## Which biaxial strain in its plane brings Sb2Te2Se (single layer) to the desired band gap

For Sb2Te2Se (single layer), the aim was to find the biaxial strain in its plane at which the band gap reaches 0.73 eV, to within 0.01 eV. The calculations were made with PBEsol in VASP. As it stands, we can compute results at -0.8, 0, +0.8 and +1.6 % and at no other settings.

The calculation at 0 %, the first of the series, gave 0.79 eV. Since the value was too high and the direction was not yet known, I made a second run at −0.8 %, obtaining 0.84 eV. A linear estimate based on the last two runs gives about +0.96 %, so I took the nearest available setting, +0.8 %. It gave 0.73 eV. As this is within the tolerance, no further runs were needed. The search took three runs in total.